Here the question is which of 12 crystals of four elements reaches a maximum zone-centre phonon frequency without LO shift of 876.5 cm⁻¹, within 20.0 cm⁻¹. The candidates are calculated with PET-MAD-S 1.6+D3(BJ) in UPET 0.3.1, one at a time. For each candidate, the bulk modulus is known from earlier calculations:

| candidate | structure | bulk modulus (GPa) |
|---|---|---|
| GaInAsN | P3m1 | 93.4 |
| ZnCdAsI | R3m | 32.1 |
| Ga3SbAsP | P3m1 | 63.9 |
| Ga3In3Sb2P4 | Cm | 63.4 |
| AlGa3Bi2As2 | Cm | 54.3 |
| AlGaIn3Sb5 | Cm | 46.4 |
| Na2ZrMoO6 | R3 | 124.8 |
| AlGaIn4As6 | Cm | 60.6 |
| Al2Ga5As5P2 | R3m | 71.1 |
| ScBiTe2Se | R3m | 38.0 |
| LiWBiO6 | Imma | 98.8 |
| Ga4SbAs2P | Cm | 64.6 |

The choice is guided by earlier results for crystals of four elements. In these, a higher bulk modulus mostly comes with a higher maximum zone-centre phonon frequency without LO shift. We begin with Ga3SbAsP. Its maximum zone-centre phonon frequency without LO shift comes out as 348.0 cm⁻¹. Below the target: a higher bulk modulus is needed, and Na2ZrMoO6, at 124.8 GPa, gives 886.7 cm⁻¹. That is close enough to 876.5 cm⁻¹, and the search ends with this crystal.